For InGaZnO4 (R3m), the question is which biaxial strain in the (0001) plane gives a volume per atom of 11.77 Å³, to within 0.02 Å³. It is answered with PBEsol calculations in SIESTA. Calculations are restricted to -3, -2, -1 and 0 %, with no values in between.

The first run, at -2 %, gives 11.60 Å³. With the result too low and given that stretching a crystal usually gives it more volume, the search moves to 0 %: 11.84 Å³. Drawing a straight line through the last two results gives about -0.6 %, so the next run is at -1 %, the nearest setting. It gives 11.72 Å³. Neither -1 % nor 0 %, adjacent among the available settings, lands within the tolerance of the target value, though 11.77 Å³ lies between their results. Closest: -1 %, giving 11.72 Å³. Interpolating linearly gives roughly -0.6 %.